The question was which of 11 crystals of space group R3m that contain arsenic has a formation energy of -0.211 eV/atom, within 0.020 eV/atom. The formation energy had to be calculated with SevenNet-l3i5 in SevenNet for one candidate at a time.

The mean atomic mass is already known for every candidate and is listed below:

| candidate | mean atomic mass (u) |
|---|---|
| Ga2SbAs | 84.03 |
| Al3BSb3As | 66.49 |
| Ga2AsP | 61.34 |
| In2AsP | 83.88 |
| Al2AsP | 39.96 |
| Al5AsP4 | 33.37 |
| Al3GaSb3As | 73.86 |
| GaIn3As2N2 | 74.01 |
| Ga2In3AsP4 | 68.27 |
| CoCuSi2As2 | 54.75 |
| AlInBiAs | 106.43 |

Earlier results for crystals of space group R3m that contain arsenic show that those with a higher mean atomic mass mostly have a higher formation energy. I used this to guide the choice of candidates.

For Ga2AsP, the first candidate, the result was -0.378 eV/atom. The result being too low, the next candidate was Al3GaSb3As, which has a higher mean atomic mass (73.86 u). It gave -0.222 eV/atom. This is the crystal sought. The search took two runs in total.